Lattice parameter a of Sr3ZrTi2O9 (P4/mmm) as a function of pressure

The target is a lattice parameter a of 4.040 Å for Sr3ZrTi2O9 (P4/mmm), with a tolerance of 0.003 Å. The setting varied is pressure, and each point is calculated with rigid-ion Morse in LAMMPS 22 Jul 2025. Calculations are available only at 0, 2, 4 and 8 GPa.

Starting from 4 GPa gives 4.026 Å. The current value is too low. It is known that pressure usually shortens the lattice parameters. Accordingly, 0 GPa comes next and yields 4.056 Å. A straight line through the last two results puts the target near 2.1 GPa. We run the nearest available setting, 2 GPa, and get 4.041 Å. With the result this close to 4.040 Å, within the tolerance, no further runs are needed. The search took three runs.

Table of all runs in chronological order:

```
pressure (GPa)	a (Å)
4	4.026
0	4.056
2	4.041
```